At which pressure does the density of AlGaCO (R3m) come to 4.338 g/cm³, within 0.030 g/cm³? Calculations with PBE, run in CP2K, are used to settle this. Runs are possible only at the following settings: 0, 5, 10 and 20 GPa.

At 0 GPa, the starting point, the result is 4.158 g/cm³. The value obtained so far is too low. Because pressure raises the density, the search moves to 10 GPa, which gives 4.502 g/cm³. A straight line through the last two runs reaches the target at about 5.2 GPa. The nearest available setting is 5 GPa, which gives 4.352 g/cm³. Since the result falls inside the tolerance, the search is complete after three runs.